Crystals of three elements screened for a target longitudinal speed of sound

The aim is to identify, among 13 crystals of three elements, one whose longitudinal speed of sound equals 3.958 km/s within 0.100 km/s. Each candidate is calculated separately in UPET using PET-OMat-S.

For all candidates, the mean atomic mass is available in advance, as shown below.

```
candidate  structure  mean atomic mass (u)
NbWC            P3m1                  96.3
CaAs2O6        P-31m                  31.8
Al4GaAs5         R3m                  55.2
CaZnSn2       P4/mmm                  85.7
Al4PN3         P-43m                  22.6
CoNiCu2         Imm2                  61.2
TaNi6Si4       P-6m2                  58.7
MgZnTe2        P-4m2                  86.2
AlBiS3        P2_1/m                  66.4
TaVO4        P-42_1m                  49.3
MnCoSb4         P2/m                 100.2
VGaCo2         Pm-3m                  59.6
ZrHfSn         P-62m                 129.5
```

For crystals of three elements, previous results show a tendency for the longitudinal speed of sound to be lower where the mean atomic mass is higher. This is used to guide the search.

The search begins with CaZnSn2, for which the calculated longitudinal speed of sound is 3.440 km/s.

Too low. The search turns to AlBiS3, whose mean atomic mass of 66.4 u is lower, and finds 3.951 km/s.

The result is within the tolerance, and the search ends with this crystal.